For CrI3 (single layer), the share of I replaced by Br is varied until the mean nearest-neighbour distance equals 2.5299 Å within 0.0100 Å. All runs use PBEsol in the unnamed plane-wave code. No settings other than 0, 16.7, 66.7, 83.3 and 100 % are available for runs.

The first run is made at 16.7 %. Result: 2.6149 Å. Too high. Since one run does not show which way to go, 66.7 % is tried next and gives 2.5309 Å. This is within the tolerance of the target, and the search ends.